## Setting strain along [001] under uniaxial stress so that ZrTaCN (P4/mmm) has the wanted Fermi velocity

This search concerns ZrTaCN (P4/mmm): which strain along [001] under uniaxial stress gives a Fermi velocity of 8.5 ×10⁵ m/s, within 0.1 ×10⁵ m/s? Each run is a PBEsol calculation in VASP 6.6.1. The settings available for the runs are -0.8, 0, +0.8 and +1.6 %, and no others.

At -0.8 %, the first result is 9.0 ×10⁵ m/s. The value from the first run, made at the extreme setting, is too high. With only one direction left, we take +0.8 % next. The result is 8.8 ×10⁵ m/s.

The last step went the right way but not far enough, so we go further, to +1.6 %. It gives 8.6 ×10⁵ m/s. This is within the tolerance, so the search ends here.